The aim here is a density of states near the Fermi level of 0.29 states/eV per atom for Cu2Sb (P4/nmm), accurate to 0.02 states/eV per atom, and the setting to vary is the thickness of a film with (100) faces. All runs use PBEsol in GPAW. The calculations are limited to a fixed set of settings, namely 4, 5.9, 7.9 and 9.9 Å, and no values in between are available.

The first run, at 7.9 Å, gives 0.37 states/eV per atom.

We are too high, but one run does not show which direction lowers the value. A second run at 9.9 Å gives 0.29 states/eV per atom. The value at 9.9 Å, 0.29 states/eV per atom, meets the target of 0.29 states/eV per atom, so we stop after two runs.